There are 12 candidates, all crystals of space group C2/m. The goal is a refractive index of 1.571, with a tolerance of 0.040. Calculations use PBE in VASP 6.6.1, one crystal at a time.

Each candidate has a band gap from earlier calculations. These are listed below.

```
candidate   band gap (eV)
MgV2O6                2.4
Sc3AlGa2N6            1.3
ZrSi3O8               3.0
Sc2AlInN4             1.6
Zr3GeO8               2.2
Sc3AlIn2N6            1.6
Mg4SiSnO8             3.0
TiSi3O8               1.7
MgH4Cl2O2             5.3
Rb4PdPtC4             1.3
HfSi3O8               3.4
Y2ScInN4              1.0
```

Earlier results for crystals of space group C2/m show a trend. Those with a larger band gap mostly have a lower refractive index. This guides the choice.

The opening candidate, MgV2O6, yields 2.011. Too high. HfSi3O8, with a larger band gap of 3.4 eV, comes next. It yields 1.993. The value lies above the target. A candidate with a larger band gap is needed. MgH4Cl2O2, at 5.3 eV, gives 1.568. This is the crystal sought. The search ends after three runs.